**Which of the crystals of space group P4/mmm meets a target volume per atom?**

Among 10 crystals of space group P4/mmm, we seek one with a volume per atom of 17.95 Å³ to within 0.60 Å³, calculating the volume per atom with PBE in VASP for one candidate at a time. Each candidate is listed below together with its mean atomic mass, which is known beforehand.

```
candidate   mean atomic mass (u)
AgRu3                        103
Sr3Nb2SnO9                    47
CdSnSe2                       97
Sr2MnFeO6                     38
Sr2HfPbO6                     66
HgPt                         198
CsLiPb2Cl6                    77
Al4Ni15Ge                     53
Y2Ga8Co                       72
MoTeO6                        40
```

Among crystals of space group P4/mmm, previous calculations show that a higher mean atomic mass generally accompanies a larger volume per atom. The selection is informed by this correlation.

We begin with CsLiPb2Cl6, for which the volume per atom is 36.94 Å³. As this exceeds the target, a crystal with a lower mean atomic mass is chosen next: Sr2MnFeO6, with 38 u, which gives 11.42 Å³. A straight line through the last two results places the target at a mean atomic mass of about 48 u. Of the remaining candidates, Sr3Nb2SnO9 (47 u) comes closest and gives 13.62 Å³. As this falls short of the target, a crystal with a higher mean atomic mass is chosen next: Y2Ga8Co, with 72 u, which gives 18.27 Å³. This crystal thus satisfies the target, and the search ends after four runs in total.